Finding a target Debye temperature among crystals of space group P3m1

The task was to find a crystal with a Debye temperature of 287.30 K, within 10.00 K, among 11 crystals of space group P3m1. Calculations used PBEsol in VASP, one crystal after another. Earlier calculations gave the mean nearest-neighbour distance of each candidate. The table lists them.

| candidate | mean nearest-neighbour distance (Å) |
|---|---|
| Mg3AsP | 2.6216 |
| MgSnPbS3 | 2.7684 |
| Al3AsP2 | 2.3822 |
| ZnCd2S3 | 2.4208 |
| AlInB2N4 | 1.6721 |
| Al6Sb3As2P | 2.5120 |
| WMoSiGe | 2.5085 |
| CsTiTlCl6 | 2.5510 |
| Mg3Te2S | 2.6113 |
| Al2GaAsP2 | 2.3797 |
| AlB2Sb2As | 2.2360 |

Among crystals of space group P3m1, a larger mean nearest-neighbour distance had mostly gone with a lower Debye temperature in earlier results. We used this to choose.

1. The first candidate was AlInB2N4. Its Debye temperature came out as 621.78 K.
2. This was too high. We picked Al2GaAsP2, with a larger mean nearest-neighbour distance of 2.3797 Å. The result was 436.74 K.
3. The result was above the target. We chose Mg3AsP, whose mean nearest-neighbour distance was larger at 2.6216 Å. It gave 368.33 K.
4. That was too high. So a crystal with a larger mean nearest-neighbour distance came next: MgSnPbS3, with 2.7684 Å. It gave 286.22 K.

This crystal met the target of 287.30 K. The search ended.